For MgZnSnO4 (Imma), the volume per atom depends on the biaxial strain in the (001) plane. The search seeks a volume per atom of 11.56 Å³, within 0.01 Å³. The calculations use VASP with PBEsol. The possible settings are 0, +0.8, +1.6 and +2.4 %. Values between them were not calculated.

A first calculation at +1.6 % yields 11.52 Å³.

So far the value was too low. The search moved to +2.4 % because stretching a crystal usually gives it more volume. This run gave 11.56 Å³.

The result lies within the tolerance. No further runs were needed.